The task is to pick out, from 12 crystals of two elements, one with a band gap of 1.282 eV within 0.200 eV. The candidates are calculated singly with TPSS in Quantum ESPRESSO. The crystal structures were relaxed beforehand with PBEsol. The table gives the known mean atomic mass of each candidate.

\begin{tabular}{lrr}
\hline
candidate & structure & mean atomic mass (u) \\
\hline
TiO2 & fluorite & 26.62 \\
TaRu & CsCl type & 141.01 \\
BN & wurtzite & 12.41 \\
WO3 & P4/nmm & 57.96 \\
MgS & rock salt & 28.18 \\
HfO2 & rutile & 70.16 \\
FeSi & P2\_13 & 41.97 \\
NaH & rock salt & 12.00 \\
NiSi & Pnma & 43.39 \\
BeS & wurtzite & 20.54 \\
LaH2 & fluorite & 46.98 \\
TiSi & Cmmm & 37.98 \\
\hline
\end{tabular}

Earlier results for crystals of two elements show that those with a higher mean atomic mass mostly have a smaller band gap. We use this to guide the choice.

The first candidate is LaH2, and it gives 0.000 eV. The result is below the target, so the next pick has a lower mean atomic mass. That is TiO2, with 26.62 u, and it gives 1.397 eV. So this is the crystal we were looking for, and the search ends after two runs.